Search for CoNi4Si10 (C2/m): at what strain along [001] under uniaxial stress is the volume per atom equal to 12.65 Å³, within 0.01 Å³? Each run is a PBEsol calculation in VASP. Runs are available only at -3, -2, -1 and 0 %.

Starting at 0 % gives 12.84 Å³.

The value so far is too high. Since stretching a crystal usually gives it more volume, the next setting is -2 %. It gives 12.71 Å³.

By a straight line through the last two results, the target lies near -2.9 %. So the next run is at -3 %. It gives 12.65 Å³.

This meets the target of 12.65 Å³. No further runs.